**Dependence of the strain normal to the plane of C (P6_3/mmc) on the biaxial strain in the (0001) plane**

A search was made for the biaxial strain in the (0001) plane at which the strain normal to the plane of C (P6_3/mmc) equals 0.18 % to within 0.02 %, using optB88-vdW as implemented in VASP 6.6.1. Calculations are available only at -1, -0.5, +0.5 and +1 %, so the search is confined to these settings.

The value obtained at -0.5 %, the starting point, is -0.09 %. The value is too low, but the direction of the required change is not yet known. A calculation at -1 % gives -0.19 %.

The straight line connecting the two latest results crosses the target at about +0.85 %, and the nearest available choice, +1 %, gives 0.18 %. This is close enough to the target of 0.18 %, and the search ended after three runs.